**Searching among crystals that contain phosphorus for a given estimated Vickers hardness**

Among 12 crystals that contain phosphorus, we seek one whose estimated Vickers hardness is 7.12 GPa, to within 0.30 GPa. Each candidate is calculated in turn with PET-OMAD-S, using UPET. The formation energy of each candidate is known from earlier calculations and is listed in the following table.

```
candidate   structure  formation energy (eV/atom)
B5Sb2P3           R3m                       0.018
In8As4P3N         R3m                      -0.105
In3SbP2         I-4m2                      -0.126
Ga3AsP2          Imm2                      -0.370
Ga4SbP2N        P-4m2                      -0.175
Al6Sb2AsP3       P3m1                      -0.339
AlGa3P4         P-4m2                      -0.442
In8SbAs4P3        R3m                      -0.166
Al6SbAs3P2         Cm                      -0.409
Al2GaPN2           Cm                      -0.780
Al2AsP          P2_13                      -0.366
Al2PN          Pmn2_1                      -0.783
```

For crystals that contain phosphorus, earlier results indicate that the estimated Vickers hardness is mostly lower where the formation energy is higher. The choice of candidate is guided accordingly.

Starting with Al6SbAs3P2, we obtain 5.45 GPa. This is too low, so a crystal with a lower formation energy is taken next: AlGa3P4, with a formation energy of -0.442 eV/atom. It gives 6.65 GPa. As the result is too low, we proceed to Al2GaPN2, whose formation energy of -0.780 eV/atom is lower. The calculation gives 11.86 GPa. With these results in hand, the search ends without a match. Taken together with the rule that guided the search, the evidence places the wanted crystal's formation energy between -0.780 eV/atom and -0.442 eV/atom, yet none of the untried candidates falls in that interval. The closest value found was that of AlGa3P4, at 6.65 GPa.